Here 14 crystals of space group C2 that contain tellurium are checked one at a time for a density of 4.3 g/cm³, to within 0.2 g/cm³, using PBE in VASP.

Already known for all candidates is the mean atomic mass, listed below.

\begin{tabular}{lr}
\hline
candidate & mean atomic mass (u) \\
\hline
InAgTeS & 96 \\
Sn6Te3Se2S & 107 \\
Al2Cu2TeSe3 & 68 \\
In2Cu2Te3S & 96 \\
Pb6Te3Se2S & 151 \\
Ag6TeSBr2 & 97 \\
Mg2Te3C2O3 & 50 \\
Ge6Te3Se2S & 84 \\
CdHg2Te3 & 149 \\
Li2Al2TeSe3 & 54 \\
Rb3KPd6Te8 & 109 \\
RbK3Pd6Te8 & 103 \\
AlIn3Ag4Te8 & 114 \\
BiSbTe3 & 143 \\
\hline
\end{tabular}

The choice is guided by earlier results for crystals of space group C2 that contain tellurium. There, crystals with a higher mean atomic mass mostly had a higher density.

Candidate one is Rb3KPd6Te8, which gives 5.5 g/cm³.

That is above the target. A crystal with a lower mean atomic mass should help, so Ge6Te3Se2S (84 u) is next, giving 5.4 g/cm³.

Since the result is too high, we turn to Li2Al2TeSe3, which has a lower mean atomic mass (54 u). It gives 3.5 g/cm³.

The linear estimate is a mean atomic mass of about 67 u. Al2Cu2TeSe3, whose mean atomic mass is 68 u, comes nearest and gives 4.8 g/cm³.

After four runs, nothing fits. Judging from the results and the search rule, the mean atomic mass we need should lie between 54 u and 68 u, and no candidate left to try has a value there. Nearest was Al2Cu2TeSe3, with 4.8 g/cm³.